# On the biaxial strain in the (001) plane required for a given band gap of BN (zinc blende)

The task is to find the biaxial strain in the (001) plane at which the band gap of BN (zinc blende) reaches 4.298 eV, within 0.030 eV. This is answered by calculations with PBE+D3(BJ) in VASP 6.6.1. Calculations can be carried out only at the following settings: -4.5, -3, -1.5 and 0 %.

A first run is made at 0 %. It gives 4.466 eV.
The first run, at the extreme setting, gave a value that was too high, which leaves only one direction open. The run at -1.5 % comes next and yields 4.288 eV.
This lies within the tolerance of the target value, and no further runs are needed.
If interpolated between the runs, the setting for exactly 4.298 eV is about -1.42 %.